Finding a crystal of the desired density among crystals of space group P31m that contain nitrogen

The search covered 13 crystals of space group P31m that contain nitrogen, and the aim was a density of 3.052 g/cm³, within 0.060 g/cm³. The density was obtained for each candidate in turn with PBEsol in GPAW.

Already known for all candidates was the mean atomic mass, as shown in the following table.

```json
[
  {"candidate": "AlGa5N6", "mean atomic mass (u)": 38.30},
  {"candidate": "Mg3SiGe2N6", "mean atomic mass (u)": 27.53},
  {"candidate": "Al6As2PN3", "mean atomic mass (u)": 32.06},
  {"candidate": "B6PN5", "mean atomic mass (u)": 13.82},
  {"candidate": "Al6AsP2N3", "mean atomic mass (u)": 28.40},
  {"candidate": "Sc5AlN6", "mean atomic mass (u)": 27.98},
  {"candidate": "Al3B3SbP2N3", "mean atomic mass (u)": 28.26},
  {"candidate": "AlB5N6", "mean atomic mass (u)": 13.76},
  {"candidate": "B6P5N", "mean atomic mass (u)": 19.48},
  {"candidate": "Sc2Al3InN6", "mean atomic mass (u)": 30.81},
  {"candidate": "Al5GaN6", "mean atomic mass (u)": 24.06},
  {"candidate": "Al5BN6", "mean atomic mass (u)": 19.15},
  {"candidate": "Al3B3Sb2PN3", "mean atomic mass (u)": 35.82}
]
```

Among crystals of space group P31m that contain nitrogen, a higher mean atomic mass had mostly gone with a higher density in earlier results. The choice of candidates followed this trend.

Starting with Al3B3Sb2PN3, the calculation gave 4.481 g/cm³.

Since the result was too high, the search moved to B6P5N, a crystal with a lower mean atomic mass of 19.48 u. Its value was 3.081 g/cm³.

With this, the crystal in question had been found, and the search concluded.